I ask which of 12 crystals of space group R-3m has a Fermi velocity of 6.4 ×10⁵ m/s, within 0.3 ×10⁵ m/s, and calculate the Fermi velocity for one candidate at a time with PBE in CP2K. I list the mean nearest-neighbour distance of each candidate as found in earlier calculations.

\begin{tabular}{lr}
\hline
candidate & mean nearest-neighbour distance (Å) \\
\hline
In2CO & 2.3887 \\
LiNiO2 & 2.0138 \\
IrMo & 2.7594 \\
HgAsSe2 & 2.8279 \\
HgPb & 3.3701 \\
TiTaSi2 & 2.5459 \\
V2SiC & 2.1761 \\
TiSnN2 & 2.2447 \\
NiRu & 2.5946 \\
MgCd3 & 3.0676 \\
PtRu3 & 2.6754 \\
LuNbC2 & 2.2905 \\
\hline
\end{tabular}

Among crystals of space group R-3m, a larger mean nearest-neighbour distance has mostly gone with a higher Fermi velocity in earlier results. I let this guide which candidate to try.

In2CO comes first and gives 5.0 ×10⁵ m/s. The value falls short of the target. Next comes NiRu, with a larger mean nearest-neighbour distance of 2.5946 Å, and it gives 3.5 ×10⁵ m/s. The result for NiRu moved away from the target, against the rule of thumb, so mean nearest-neighbour distance is not all that counts. I continue the search. To bring the value up I take MgCd3, whose mean nearest-neighbour distance of 3.0676 Å is larger. It yields 10.7 ×10⁵ m/s. On a straight line through the last two results the target lies at a mean nearest-neighbour distance of about 2.7851 Å, so I go to IrMo, which comes nearest among the rest at 2.7594 Å. It yields 6.3 ×10⁵ m/s. With this result the crystal matches the target, and I stop.